We want the share of Cu replaced by Ag that brings the lattice parameter a of CuCl (zinc blende) to 5.8410 Å, to within 0.0300 Å. Calculations with GFN1-xTB in tblite are used to find it. The workflow can run calculations only at 0, 25, 50, 75 and 100 %.

We start at 50 % and obtain 5.7548 Å. The result lies below the target. A second run at 0 % is needed to find the direction, and it gives 5.5078 Å. The linear estimate from the last two runs is about 67 %, so the next run is at 75 %, the nearest available setting. It gives 5.8961 Å. No available setting meets the tolerance. The neighbouring settings 50 % and 75 % bracket the target of 5.8410 Å, yet both miss it. Of these, 75 % comes closest with 5.8961 Å. Interpolating linearly between their results puts the target at about 65 %.

Here is the full list of runs, kept in the same order as they were made.

```
share replaced (%)	a (Å)
50	5.7548
0	5.5078
75	5.8961
```